Which of 9 crystals that contain mercury has an elastic constant C11 of 61.9 GPa, within 2.0 GPa? To answer this, the elastic constant C11 was calculated for one candidate at a time with SevenNet-l3i5 in SevenNet.

For reference, the table below lists the volume per atom of all candidates, taken from earlier calculations.

```
candidate          volume per atom (Å³)
Co6HgSn (R-3m)                    13.10
Hg5Te4S (R3m)                     34.94
AuHg2PtGe2 (R-3m)                 22.82
Mn2HgTe2Se (P3m1)                 31.05
Hg5Te4Se (I-4m2)                  35.68
Zn2CdHg3S6 (P3m1)                 24.59
CaMg2HgS4 (R3m)                   20.35
Hg2SeS (P6_3mc)                   28.97
HgBiO2 (P6_3/mmc)                 20.30
```

For crystals that contain mercury, earlier results indicate that the elastic constant C11 is mostly lower where the volume per atom is larger. This relation was used to choose candidates.

Calculation starts with Hg5Te4Se, which gives 56.5 GPa. Since the value falls short, a candidate with a smaller volume per atom comes next. That is Hg5Te4S (34.94 Å³), which gives 54.8 GPa. The result for Hg5Te4S moved away from the target, contrary to the rule of thumb, so the volume per atom is evidently not all that counts. Since the value is below the target, the next choice is Hg2SeS, whose volume per atom is smaller at 28.97 Å³. The result is 63.0 GPa. Hence this crystal is the one being looked for, and no further candidates need to be examined.